Among 10 crystals that contain tantalum, the aim is a volume per atom of 10.606 Å³ within 0.200 Å³. Candidates are calculated one after another with vdW-DF-cx in VASP 6.6.1. Below, each candidate appears with its known mean atomic mass.

| candidate | structure | mean atomic mass (u) |
|---|---|---|
| TaInPb2O6 | P4/mmm | 80.62 |
| TaInGe2O6 | P4/mmm | 53.70 |
| TaNbN2 | Imm2 | 75.47 |
| TaAl6W | P4/mmm | 65.84 |
| LiTaO3 | R3c | 47.18 |
| TaNb2Ru3 | P4/mmm | 111.66 |
| Zr2TaSi2 | P4/mbm | 83.91 |
| Ta4NiPt | I422 | 162.93 |
| TaC | rock salt | 96.48 |
| Ca2TaInO6 | P4/mmm | 47.19 |

Guiding the choice is a trend seen in earlier results for crystals that contain tantalum: a higher mean atomic mass mostly goes with a larger volume per atom.

First comes TaNb2Ru3, whose volume per atom comes out as 15.587 Å³.

This is too high, so a crystal with a lower mean atomic mass comes next: LiTaO3, whose mean atomic mass is 47.18 u. It gives 10.639 Å³.

The target of 10.606 Å³ is met within the tolerance by this crystal, and no further candidates are needed.